### A screen of crystals that contain sulfur by band gap

The aim is to find, among 9 crystals that contain sulfur, a crystal whose band gap is 1.09 eV to within 0.03 eV. Candidates were calculated one after another using HSEsol in VASP 6.6.1. The crystal structures used here had previously been relaxed with HSE06+D3. The known mean atomic masses of the candidates are as follows.

| candidate | mean atomic mass (u) |
|---|---|
| SbS2 (C2/m) | 61.96 |
| Mo4Se7S (R3m) | 80.72 |
| Zr2SeS3 (P-3m1) | 59.60 |
| W2TeSe2S (P3m1) | 114.21 |
| Zr2Se3S (P-3m1) | 75.24 |
| CSO (R3m) | 20.02 |
| MoS2 (P6_3/mmc) | 53.36 |
| ZrSeS (P2/m) | 67.42 |
| ZrS2 (CdI2 type) | 51.78 |

In earlier results for crystals that contain sulfur, crystals with a higher mean atomic mass have mostly shown a smaller band gap. This observation is used to choose among the candidates.

The first candidate is Zr2Se3S, whose band gap comes out as 1.03 eV. The value lies below the target. ZrSeS, whose mean atomic mass is lower at 67.42 u, is therefore calculated next and gives 1.07 eV. This is the crystal that was looked for, and the search concludes after two runs.